This section determines the strain along [010] under uniaxial stress at which the transverse strain of ZrHf3N4 (Imm2) equals -0.36 % to within 0.04 %, using r2SCAN calculations in VASP. Calculations can be carried out only at -2, -1, +1 and +2 %.

The initial run is made at +1 % and yields -0.18 %.

The current value is too high. It is known that a crystal that is stretched in one direction usually shrinks across it. The search therefore moves to +2 %, which yields -0.36 %.

Since this is within the tolerance, the search terminates here, having required two runs.